Among 16 crystals of space group R3m, one with an elastic constant C33 of 380.2 GPa within 10.0 GPa is searched for. Each candidate is calculated in turn with MACE-MPA-0 using MACE 0.3.16.

Earlier calculations give the following values of volume per atom for the candidates.

```
candidate	volume per atom (Å³)
RbKNb2O6	14.069
TaSi7C8	11.027
HfSnO3	14.898
Al3GaIn3As7	25.957
TiBiO3	13.120
AlGa4N5	11.471
GePb5C4	21.005
TaVSiC	13.011
SrZrO2	18.115
Al4Ga3As7	23.479
Zr4NiPt3Ge4	19.185
Zn3Hg2Se4S	25.722
ZrTi2NbN4	10.574
Co3Ni4Pd8Pt	13.704
Ga2In5As7	28.109
MgCu4S5	18.977
```

Earlier results for crystals of space group R3m show that those with a larger volume per atom mostly have a lower elastic constant C33. This is used to guide the choice of candidates.

The first candidate is TiBiO3, with an elastic constant C33 of 156.2 GPa. Too low. A smaller volume per atom is chosen next, that of ZrTi2NbN4 (10.574 Å³), which yields 380.7 GPa. This matches 380.2 GPa within the tolerance, so the search is concluded with this crystal.